At which pressure does the lattice parameter c of Sr2TiSnO6 (P4/mmm) reach 4.018 Å, within 0.003 Å? Calculations with LAK in VASP 6.6.1 answer the question. Calculations are available only at 0, 2, 4 and 8 GPa.

The first run, at 2 GPa, gives 4.005 Å. So far the value is too low. It is known that pressure usually shortens the lattice parameters, and this points to 0 GPa as the next setting. The calculation there gives 4.020 Å. This meets the target of 4.018 Å within the tolerance, which ends the search.